At which strain along [1-100] under uniaxial stress does the density of SiGe2Sn (P3m1) reach 4.744 g/cm³, within 0.006 g/cm³? We answer this with calculations using MACE-MPA-0 in MACE. The calculations can be done only at -3, -1.5, 0, +1.5 and +3 %.

We begin with 0 %. This gives 4.798 g/cm³. The result so far is too high. We know that stretching a crystal usually lowers its density. So the next run uses +1.5 %. It gives 4.769 g/cm³.

A linear estimate from the last two runs points to about +2.8 %. We take the nearest setting, +3 %. The result is 4.740 g/cm³. The tolerance is met. The search took three runs in total.

Every run from this section appears in the following table. The rows follow the order of the runs.

| strain (%) | density (g/cm³) |
|---|---|
| 0 | 4.798 |
| 1.5 | 4.769 |
| 3 | 4.740 |